The effective electron mass of crystals that contain copper: looking for a match

Among 12 crystals that contain copper, we are looking for one whose effective electron mass is 0.432 mₑ, to within 0.020 mₑ. Each candidate is calculated in turn with LDA in Quantum ESPRESSO.

Earlier calculations provide the minimum direct gap of every candidate, as listed here.

| candidate | minimum direct gap (eV) |
|---|---|
| GaInCu2O4 (P2/m) | 0.8 |
| KCu2BN2 (I4/mmm) | 1.1 |
| Cu5AgCl6 (P3m1) | 0.4 |
| CuSbI4 (P2/m) | 0.4 |
| Cu2HgSiS4 (I-42m) | 0.5 |
| CuPN2 (I-42d) | 2.1 |
| GaCu2BSe4 (I-4) | 1.0 |
| CuSbBr4 (P2/m) | 0.8 |
| AlInCu2O4 (C2/m) | 1.4 |
| CuSbCl4 (P2/m) | 1.1 |
| YCuS2O8 (Amm2) | 2.6 |
| ScInCu2O4 (C2/m) | 1.4 |

When choosing among crystals that contain copper, it helps that a larger minimum direct gap has mostly gone with a larger effective electron mass in earlier results for such crystals. We let this guide the search. The search opens with GaCu2BSe4, whose calculated effective electron mass is 0.105 mₑ. The result is below the target. We therefore move to a larger minimum direct gap and try YCuS2O8 (2.6 eV), which gives 0.562 mₑ. A linear estimate from the last two results suggests a minimum direct gap of roughly 2.1 eV. CuPN2, with 2.1 eV, is the nearest candidate left, and its result is 0.425 mₑ. So this crystal is the one we were searching for, and we can stop here.